At what strain along [111] under uniaxial stress does the volume per atom of WMo (CsCl type) come to 15.011 Å³, within 0.010 Å³? Calculations with LDA in GPAW provide the answer. Only a fixed set of settings could be run, namely -4.5, -3, -1.5 and 0 %.

The starting point was 0 %, where the value came out as 15.175 Å³. It is known that stretching a crystal usually gives it more volume. Because the current value was too high, this pointed to -3 % as the next setting, and the run there gave 15.005 Å³. Since this value lies within the tolerance, no further runs were needed, and the search took two runs in total.